The question was which of 11 films that contain oxygen has an electron affinity of 3.597 eV, within 0.090 eV. The electron affinity had to be calculated with r2SCAN+D3(BJ) in the unnamed plane-wave code for one candidate at a time.

The table below lists the band gap of each candidate, as known from earlier calculations.

\begin{tabular}{lrrr}
\hline
candidate & crystal structure & film & band gap (eV) \\
\hline
ScInCdO4(11-20) & R3m & 8.5 Å & 2.021 \\
Ag2SeO4(001) & Fddd & 6.3 Å & 1.586 \\
ZnGeO3(11-20) & R-3 & 7.5 Å & 2.615 \\
CdSO4(100) & Pmn2\_1 & 13.0 Å & 3.635 \\
IrO2(110) & I4\_1/amd & 5.5 Å & 0.332 \\
LaSbO4(100) & Pbcn & 8.1 Å & 3.136 \\
Sr2HfSnO6(100) & I4/m & 8.5 Å & 3.111 \\
LiNbO3(10-11) & R-3 & 13.0 Å & 4.128 \\
Ga2SiGeO7(010) & Cm & 12.2 Å & 2.963 \\
CaRu2O6(11-20) & P-31m & 5.2 Å & 0.295 \\
ScTaO4(010) & P2/c & 11.3 Å & 4.543 \\
\hline
\end{tabular}

In earlier results for films that contain oxygen, the band gaps and electron affinities mostly move in opposite directions, a larger band gap going with a smaller electron affinity. I used this when choosing among the candidates.

1. For Ga2SiGeO7(010), the first candidate, the result was 4.633 eV.
2. The result being too high, the next candidate was ScTaO4(010), which has a larger band gap (4.543 eV). It gave 2.782 eV.
3. On a straight line through the two latest results, the target corresponds to a band gap of about 3.847 eV. Among the remaining crystals, CdSO4(100) is closest at 3.635 eV. It gave 4.284 eV.
4. The last two results, taken on a straight line, point to a band gap of about 4.050 eV. With 4.128 eV, LiNbO3(10-11) comes nearest of the remaining candidates, and its result was 3.564 eV.

The search can stop here, as this crystal matches the target value, 3.597 eV.